Our question: among 13 crystals of space group Cm that contain arsenic, which one has a band gap of 0.81 eV, to within 0.08 eV? Each candidate is calculated separately with HSE06 in VASP. The geometry of each crystal comes from an earlier relaxation with r2SCAN, a separate method. Here is the mean atomic mass of each candidate, known before the search begins.

| candidate | mean atomic mass (u) |
|---|---|
| AlGaAsP | 50.7 |
| Ga3In2As5 | 81.3 |
| AlGaIn2As3P | 72.8 |
| Zn3Ga3Sb2AsS3 | 68.3 |
| Ga6As5P | 68.7 |
| In6Sb2As2PN | 93.9 |
| Al4Sb2AsP | 57.2 |
| Al8AsP7 | 31.7 |
| Au4AsP5 | 101.8 |
| Al5Ga3As8 | 59.0 |
| AlGa5Sb4As2 | 84.4 |
| AlGa5As2P4 | 54.1 |
| Al3GaIn2As3P3 | 58.2 |

Earlier results for crystals of space group Cm that contain arsenic show that those with a higher mean atomic mass mostly have a smaller band gap. We can use this to guide our choice.

Our first calculation is for AlGaIn2As3P, with a result of 1.33 eV. Too high. The next candidate should have a higher mean atomic mass, so we take AlGa5Sb4As2, at 84.4 u, and get 0.79 eV. We are now close enough to the target of 0.81 eV, and this crystal is the one we wanted.